Suppose we need a surface energy of 1.09 J/m², within 0.04 J/m², and have 14 films that contain tin to choose from. Using MACE-MPA-0 in MACE, we calculate the surface energy of one candidate after another.

Earlier calculations give the mean nearest-neighbour distance of each candidate:

| candidate | crystal structure | film | mean nearest-neighbour distance (Å) |
|---|---|---|---|
| CdAuSn8(010) | C222 | 17.7 Å | 2.91 |
| LiInSn(110) | half-Heusler | 11.8 Å | 2.93 |
| SnTe(110) | rock salt | 9.1 Å | 3.00 |
| Fe3Sn(110) | Fm-3m | 6.3 Å | 2.57 |
| Mn3Sn(0001) | P6_3/mmc | 6.4 Å | 2.67 |
| Ni3Sn4(110) | C2/m | 7.7 Å | 2.58 |
| Sn4PbSe5(100) | I4/mmm | 6.5 Å | 2.87 |
| Ni3Sn2Sb2(001) | C2/m | 5.1 Å | 2.57 |
| Ni2CuSn(100) | Ama2 | 8.6 Å | 2.56 |
| CuAuSn2(001) | Pnnm | 8.7 Å | 2.70 |
| Ba2Sn3O8(110) | C2/m | 5.7 Å | 2.13 |
| CaZrCu2Sn2(11-20) | R3m | 4.5 Å | 2.69 |
| SnO2(001) | rutile | 8.0 Å | 2.03 |
| Ni3Sn2(100) | Pnma | 10.6 Å | 2.55 |

Among films that contain tin, a larger mean nearest-neighbour distance mostly goes with a lower surface energy, according to earlier results. This helps us choose.

The first candidate is Ni3Sn2Sb2(001), with a surface energy of 0.62 J/m². This lies below the target. A crystal with a smaller mean nearest-neighbour distance comes next, namely Ba2Sn3O8(110) (2.13 Å), and the result is 0.76 J/m². The result is below the target, so we move to a smaller mean nearest-neighbour distance. The crystal SnO2(001), at 2.03 Å, gives 1.91 J/m². Here the search finds nothing. Going by the results and by the rule that guided the search, the mean nearest-neighbour distance of the wanted crystal should lie between 2.03 Å and 2.13 Å. No untried candidate has a mean nearest-neighbour distance in that range. Of all results, the one for Ba2Sn3O8(110) came closest, at 0.76 J/m².